Matching a required minimum optical phonon frequency within crystals of space group R3m that contain phosphorus

The minimum optical phonon frequency is to be calculated, candidate by candidate, for 9 crystals of space group R3m that contain phosphorus until one matches 44.74 cm⁻¹ within 4.00 cm⁻¹. All runs use LDA in GPAW 26.7.0.

For each candidate, the mean nearest-neighbour distance is known from earlier calculations and is listed below.

| candidate | mean nearest-neighbour distance (Å) |
|---|---|
| AlTlAsP | 2.466 |
| ScGaAsP | 2.426 |
| GaBAsP | 2.081 |
| GaBP2 | 2.061 |
| AlInAsP | 2.450 |
| GaTlAsP | 2.428 |
| Al2PN | 2.014 |
| B2PN | 1.671 |
| Al2AsP | 2.377 |

Guided by earlier results for crystals of space group R3m that contain phosphorus, in which the minimum optical phonon frequency is mostly lower where the mean nearest-neighbour distance is larger, the search proceeds accordingly.

We start with GaBP2, which gives 120.86 cm⁻¹. The result exceeds the target. We turn to ScGaAsP, whose mean nearest-neighbour distance is larger at 2.426 Å, and obtain 43.47 cm⁻¹. This is the crystal sought, and the search ends after two runs.